### Tuning the mean nearest-neighbour distance of TaNbN2 (Pmm2) by pressure

Search for the pressure that brings the mean nearest-neighbour distance of TaNbN2 (Pmm2) to 2.2139 Å, within 0.0020 Å. The values are calculated with revPBE in SIESTA 5.4.2. Only the following settings are available: 0, 5, 10 and 15 GPa.

First run: 5 GPa, giving 2.2246 Å. Because pressure usually brings the atoms closer together and the current value is too high, the next setting to try is 15 GPa. This yields 2.2052 Å. A straight line through the last two runs reaches the target at about 10.5 GPa. The nearest available setting is 10 GPa. It gives 2.2145 Å. The tolerance is met. The search stops here.